The aim here is to find the biaxial strain in the (001) plane at which the volume per atom of NaNb4O5F (P4/mmm) reaches 13.01 Å³, to within 0.03 Å³. This was done with calculations using PET-OMAD-S in UPET 0.3.1. In practice, runs were possible at the following settings and no others: -2, -1, 0, +1 and +2 %.

At 0 %, the first calculation gives 12.82 Å³. It is known that stretching a crystal usually gives it more volume. As the result up to this point was too low, this pointed towards +1 %, which gave 13.00 Å³. This is within the tolerance, so the search ended here.